Searching among antimony-doped crystals for a given substitution energy

The question is which of 11 antimony-doped crystals reaches a substitution energy of 1.366 eV, within 0.100 eV. We answer it by calculating one candidate after the other with r2SCAN in VASP. We start from values of change in volume per atom that were already calculated for every candidate:

| candidate | crystal structure | defect | change in volume (%) |
|---|---|---|---|
| V3Ge | Pm-3n | Sb-doped, cell of 32 atoms | 1.475 |
| V3Si | Pm-3n | Sb-doped, cell of 32 atoms | 2.012 |
| Si3Ge3N8 | P31c | Sb-doped, cell of 28 atoms | 2.984 |
| PbF2 | fluorite | Sb-doped, cell of 24 atoms | 2.455 |
| ZrRuP | P-62m | Sb-doped, cell of 27 atoms | 2.829 |
| MgTiO3 | R3c | Sb-doped, cell of 40 atoms | 1.460 |
| Be2SiGeP4 | I-4 | Sb-doped, cell of 32 atoms | 2.576 |
| ZnGa2S4 | I-4 | Sb-doped, cell of 35 atoms | 4.505 |
| Cd4Te3Se | Pmm2 | Sb-doped, cell of 32 atoms | 0.990 |
| Sr4As2O | I4/mmm | Sb-doped, cell of 35 atoms | 1.324 |
| MoSn3S8 | R-3m | Sb-doped, cell of 24 atoms | 0.656 |

For antimony-doped crystals, earlier results suggest that change in volume per atom and substitution energy mostly rise together. A candidate with a larger change in volume per atom is therefore likely to have a higher substitution energy, and we choose accordingly. First we calculate Sb-doped Sr4As2O and find 0.207 eV. The value lies below the target. Moving to a larger change in volume per atom, we calculate Sb-doped V3Si, whose change in volume per atom is 2.012 %, and get 1.041 eV. By a straight-line estimate, we want a change in volume per atom of about 2.280 %. The remaining candidate closest to this is Sb-doped PbF2, at 2.455 %, and it gives 2.808 eV. With three runs completed, the search has found nothing, and it is worth seeing why it stops. The rule guiding the search, applied to the results so far, calls for a change in volume per atom between 2.012 % and 2.455 % when aiming at 1.366 eV. No untried candidate falls between those values. The closest we came was 1.041 eV, for Sb-doped V3Si.